Among 8 crystals of space group P3m1, we look for a density of 10.272 g/cm³ within 0.200 g/cm³, calculating one candidate after another with MACE-MPA-0 in MACE 0.3.16.

The following table gives the known mean atomic mass for all candidates.

| candidate | mean atomic mass (u) |
|---|---|
| ZnHg2Se3 | 117.2 |
| HfNb2V3N6 | 50.1 |
| LaNdO3 | 66.2 |
| SiC | 20.0 |
| InCoAgPd3 | 100.1 |
| YAl4BN6 | 24.3 |
| Hg2SiGeN4 | 69.7 |
| SiSn3C2 | 68.0 |

Earlier results for crystals of space group P3m1 show that those with a higher mean atomic mass mostly have a higher density. This guides the choice of candidates.

1. Starting with HfNb2V3N6, we obtain 8.341 g/cm³.
2. The result falls short of the target. We move to a higher mean atomic mass and take Hg2SiGeN4 (69.7 u), which yields 8.662 g/cm³.
3. This is too low, so the next candidate has a higher mean atomic mass: InCoAgPd3, with 100.1 u. It gives 10.302 g/cm³.

With this, the crystal that was looked for is found.